This report tracks a search for the shear strain between [1-100] and [0001] that brings the mean nearest-neighbour distance of Ge (P6_3/mmc) to 2.489 Å within 0.001 Å, using PBE in GPAW. At present, runs can be done only at 0, +1.5, +3 and +4.5 %.

The first result, at 0 %, is 2.493 Å.

Since the first run, at an extreme setting, came out too high, settings on only one side are left. Next: +1.5 %, giving 2.489 Å.

This is close enough to the target, and the search ends after two runs.